Finding the biaxial strain in the (001) plane that gives LaRu4P12 (Im-3) a set mean nearest-neighbour distance

For LaRu4P12 (Im-3), the biaxial strain in the (001) plane that gives a mean nearest-neighbour distance of 2.3587 Å, within 0.0010 Å, is sought with PBE calculations in VASP 6.6.1. The search is limited to runs at -1.5, -1, -0.5 and 0 %.

Run one: 0 %, with 2.3659 Å.

It is known that stretching a crystal usually moves its atoms apart. With the current value too high, the next setting is −1 %, giving 2.3514 Å.

The last two runs, joined by a straight line, point to about −0.50 %. −0.5 % is the closest available and gives 2.3586 Å.

That is close enough to 2.3587 Å, within tolerance, so no further run is made.